This section determines the biaxial strain in the (001) plane that brings the volume per atom of SnS (Pnma) to 26.165 Å³, to within 0.060 Å³, using MACE-MPA-0 as implemented in MACE. Calculations are available only at the settings -3, -1.5, 0, +1.5 and +3 %.

Starting at -1.5 %, the calculation produces 25.822 Å³. The value so far is too low. Since stretching a crystal usually gives it more volume, the next run used 0 %, which gave 26.149 Å³. The result at 0 %, 26.149 Å³, agrees with 26.165 Å³ within the tolerance, and the search stops after two runs.